At what biaxial strain in the (001) plane is the maximum atomic spin moment of MnFeMo4B4 (P4/m) equal to 1.975 μB, within 0.010 μB? We settle this with PBEsol calculations in Quantum ESPRESSO. In this set of calculations, runs are possible at 0, +1, +2 and +3 % and nowhere in between.

Our first calculation is at 0 %, and it gives 1.767 μB. We started at the edge of the range and landed too low. From here the search can only go one way, so we try +1 %. This gives 1.833 μB. The last two runs, joined by a straight line, point to roughly +3.2 %. We take +3 %, the nearest option, which gives 1.977 μB. That meets the target, so we stop after three runs.